Find the pressure that brings the volume per atom of GaAlN2 (P3m1) to 10.776 Å³ within 0.020 Å³. Calculations use PET-OMat-S in UPET. Restrict the search to 0, 2.5, 5 and 7.5 GPa, since these are the only settings at which runs can be carried out.

Run 1 at 5 GPa: 10.894 Å³.

The value so far is too high. Since pressure lowers the volume per atom, the next setting to try is 7.5 GPa, which gives 10.762 Å³.

Result: 7.5 GPa gives 10.762 Å³, which meets the target. Two runs were needed in all.

Exactly 10.776 Å³ corresponds, by interpolation, to about 7.23 GPa.